**Locating a target volume per atom for Ti (hcp) by scanning the pressure**

Using the unnamed code at the r2SCAN level, we search for the pressure that brings the volume per atom of Ti (hcp) to 13.62 Å³ within 0.20 Å³. The accessible settings are limited to -2, -1, 0, 3, 7, 15, 30, 50, 75 and 100 GPa.

Initially, at 0 GPa, the value is 17.30 Å³. At this stage the result is too high. It is known that pressure lowers the volume per atom. The search therefore moves to 7 GPa, which yields 16.39 Å³. Next comes 30 GPa, the setting closest to the linear estimate of about 28.3 GPa. It gives 14.36 Å³. Since the previous step did not go far enough, 75 GPa is tried and returns 12.08 Å³. The linear estimate from the last two runs is about 44.6 GPa. At 50 GPa, nearest to it, the result is 13.18 Å³. No setting meets the tolerance. The target of 13.62 Å³ lies between the results for the neighbouring settings 30 GPa and 50 GPa, yet neither is close enough. The closest is 50 GPa, with 13.18 Å³. A straight line between the two results reaches the target at about 42.5 GPa.